At which biaxial strain in the (0001) plane does PdTe2 (CdI2 type) reach a mean nearest-neighbour distance of 2.7038 Å, within 0.0010 Å? PBEsol calculations in the unnamed code answer this. The search is restricted to the settings -0.8, 0, +0.8 and +1.6 %.

The run at 0 % comes out at 2.6974 Å. The current value is too low. As stretching a crystal usually moves its atoms apart, +0.8 % is the setting to try next. It gives 2.7044 Å.

This is within the tolerance of the target, so the search ends. Exactly 2.7038 Å would need about +0.731 %, by interpolation between runs.